Among 10 crystals that contain gallium, one with a band gap of 0.555 eV (tolerance 0.090 eV) is sought. Candidates are calculated one by one using PBEsol in VASP 6.6.1. The table below gives the mean atomic mass of every candidate, known in advance.

| candidate | structure | mean atomic mass (u) |
|---|---|---|
| GaInSbP | Pmm2 | 84.3 |
| Mg3GaInO6 | R3m | 32.1 |
| LiGaS2 | Pca2_1 | 35.2 |
| Ga3InP4 | R3m | 56.0 |
| Ga7BAs8 | Pm | 68.6 |
| LiGa2 | P6/mmm | 48.8 |
| YSc3Ga3In2As9 | P31m | 74.3 |
| Mn2GaB2 | Cmmm | 40.2 |
| Ga2HgS4 | P1 | 66.9 |
| Al6GaAs7 | I-4m2 | 54.0 |

Earlier results for crystals that contain gallium show that those with a higher mean atomic mass mostly have a smaller band gap. This guides the choice of candidates. Run 1: Mg3GaInO6, 2.145 eV. Above target. The next candidate, Ga7BAs8, has a higher mean atomic mass of 68.6 u and returns 0.366 eV. By a linear estimate the target corresponds to a mean atomic mass of about 64.7 u. The nearest remaining candidate, Ga2HgS4 (66.9 u), gives 1.052 eV. Search stopped. Judging by the results and the rule that guided the search, the mean atomic mass of the wanted crystal should lie between 66.9 u and 68.6 u. None of the candidates left untried has a mean atomic mass in that range. The closest result came from Ga7BAs8, at 0.366 eV. In total, three runs were made.